The pressure at which the lattice parameter b of Y3NbO7 (Cmmm) attains 10.422 Å, within 0.020 Å, was located by means of r2SCAN calculations in VASP. Runs are available at 0, 5, 10 and 20 GPa and at no other settings.

An initial calculation at 0 GPa returned 10.537 Å. It is known that pressure usually shortens the lattice parameters. With the current value too high, the search moved to 5 GPa, where the result was 10.414 Å. With this value inside the tolerance, the search was concluded.